The task is to find which of 11 crystals that contain germanium has a formation energy of -0.48 eV/atom, within 0.10 eV/atom. Single-candidate runs with r2SCAN+D3(BJ) in the unnamed code are used. For each candidate, the mean nearest-neighbour distance from earlier calculations is as follows.

| candidate | structure | mean nearest-neighbour distance (Å) |
|---|---|---|
| Ge2N2O | Cmc2_1 | 1.78 |
| GeS2 | Ibam | 2.23 |
| Th2SiGeO8 | I-4m2 | 1.81 |
| MgGeN2 | P3m1 | 1.87 |
| La2MgGeO6 | R-3 | 2.01 |
| Hf2SiGeO8 | I-4m2 | 1.75 |
| HfTiGe | R3m | 2.54 |
| TiGeTe6 | C2/m | 2.78 |
| SiGeO4 | P6_3mc | 1.62 |
| Ge3N4 | I-43d | 1.84 |
| BeCu2GeTe2Se2 | C2 | 2.36 |

In earlier results for crystals that contain germanium, mean nearest-neighbour distance and formation energy mostly rise together, with a larger mean nearest-neighbour distance corresponding to a higher formation energy. Candidates are chosen accordingly. Run 1: Hf2SiGeO8, formation energy -3.16 eV/atom. The value is below the target. The next candidate, BeCu2GeTe2Se2, has a larger mean nearest-neighbour distance (2.36 Å) and gives -0.28 eV/atom. From the last two results, a linear estimate places the target at a mean nearest-neighbour distance of about 2.32 Å. The candidate nearest to this is GeS2, with a mean nearest-neighbour distance of 2.23 Å. It gives -0.44 eV/atom. With a deviation from -0.48 eV/atom inside the tolerance, this crystal is the one sought.